**Locating a crystal with a given minimum direct gap among crystals with the rock-salt structure**

In this exercise, the minimum direct gap of 11 crystals with the rock-salt structure is calculated one candidate at a time, using PBEsol in VASP 6.6.1, until one comes within 0.1 eV of 6.2 eV. The following table gives the formation energy for each candidate, as found in earlier calculations.

| candidate | formation energy (eV/atom) |
|---|---|
| CaSe | -2.04 |
| NaF | -2.72 |
| RbBr | -1.86 |
| NaH | -0.21 |
| LiCl | -1.88 |
| KF | -2.73 |
| LiF | -2.98 |
| AgI | -0.30 |
| RbF | -2.68 |
| CsF | -2.67 |
| RbCl | -1.98 |

In earlier results for crystals with the rock-salt structure, crystals with a higher formation energy have usually had a smaller minimum direct gap. The search makes use of this trend.

For RbF, the first candidate, the calculated minimum direct gap is 5.7 eV.

Too low. A lower formation energy should help, so LiF is next, with a formation energy of -2.98 eV/atom. It gives 9.1 eV.

A straight line through the last two results puts the target at a formation energy of about -2.72 eV/atom. Of the remaining candidates, NaF comes nearest (-2.72 eV/atom), and it gives 6.2 eV.

This is the crystal we were looking for, so the search stops here.